Setting the minimum direct gap of HgSe (zinc blende) by varying the thickness of a film with (110) faces

We look for the thickness of a film with (110) faces that brings the minimum direct gap of HgSe (zinc blende) to 1.225 eV, allowing a tolerance of 0.040 eV. The calculations use TPSS in VASP 6.6.1. Before these calculations, the structures were relaxed using PBE, which is not the method used for the values here. Since calculations could be done at 4.4, 6.6, 8.9 and 11.1 Å only, the question must be answered among these values.

Starting at 6.6 Å, we find 0.774 eV.

Too low so far. Since one run alone does not show which way to go, a second one follows at 8.9 Å, yielding 0.678 eV.

Since the result moved away from the target, we switch to 4.4 Å on the other side and find 1.222 eV.

This lies within the tolerance, so 1.225 eV counts as reached after three runs in total.